The target is a longitudinal speed of sound of 7.3 km/s, within 0.2 km/s, among 12 crystals of three elements. The longitudinal speed of sound is obtained for one candidate at a time from PET-MAD-S 1.6 calculations in UPET.

The table below gives, for each candidate, the mean nearest-neighbour distance from earlier calculations.

| candidate | structure | mean nearest-neighbour distance (Å) |
|---|---|---|
| V2SeS | P-6m2 | 2.4063 |
| TiWGe2 | Pmm2 | 2.6568 |
| VWC2 | Pmm2 | 2.1496 |
| Y2In3N5 | Immm | 2.3449 |
| MgSiAs2 | R-3m | 2.6032 |
| Ti2VGe6 | C222 | 2.6019 |
| La4SbP3 | Pm-3m | 3.0840 |
| Th3LaZn2 | Fmm2 | 3.0638 |
| ZrRuTe | half-Heusler | 2.7268 |
| Pb2BrN | R-3m | 2.7677 |
| Al4BiSb3 | Pmm2 | 2.6880 |
| Zr3GeO8 | Pmmm | 2.0191 |

In earlier results for crystals of three elements, the mean nearest-neighbour distance and the longitudinal speed of sound mostly move in opposite directions: a larger mean nearest-neighbour distance goes with a lower longitudinal speed of sound. This is used to select candidates.

The first crystal calculated is Pb2BrN, with the result 3.1 km/s. This is too low, so a crystal with a smaller mean nearest-neighbour distance is taken next: Zr3GeO8, whose mean nearest-neighbour distance is 2.0191 Å. It gives 7.9 km/s. A straight line through the last two results puts the target at a mean nearest-neighbour distance of about 2.1127 Å. Of the remaining candidates, VWC2 comes nearest (2.1496 Å), and it gives 7.3 km/s. The search is complete, since this crystal meets the target, 7.3 km/s.